# Band gap of WMo3O12 (Pm) as a function of biaxial strain in the (001) plane

We determine, with rev-vdW-DF2 in VASP 6.6.1, the biaxial strain in the (001) plane at which WMo3O12 (Pm) attains a band gap of 1.570 eV to within 0.030 eV. Calculations are available only at 0, +1.5, +3 and +4.5 %.

Starting at 0 % gives 1.343 eV.

The first run, at an extreme setting, gave a value too low, so only settings on one side remain. +3 % is next and gives 1.783 eV.

Linear estimation puts the target at about +1.5 %. The nearest setting available is +1.5 %, giving 1.579 eV.

This meets the target of 1.570 eV within tolerance, ending the search after three runs.